Setting the minimum direct gap of SrMgSe2 (R-3m) by biaxial strain in the (0001) plane

At which biaxial strain in the (0001) plane does the minimum direct gap of SrMgSe2 (R-3m) reach 2.12 eV, within 0.02 eV? PBEsol calculations in VASP 6.6.1 are used to find out. Runs are available only at -1.5, -0.75, 0, +0.75 and +1.5 %.

At 0 %, the starting point, the result is 2.23 eV. The result is above the target. To learn the direction, a run at -0.75 % follows, which gives 2.31 eV. A linear estimate from the last two runs puts the target near +1.03 %. The closest setting available is +0.75 %, and it yields 2.13 eV. This is within the tolerance, and the search ends.

The following table gives every run in the sequence in which it was carried out.

```
strain (%)  minimum direct gap (eV)
0                              2.23
-0.75                          2.31
0.75                           2.13
```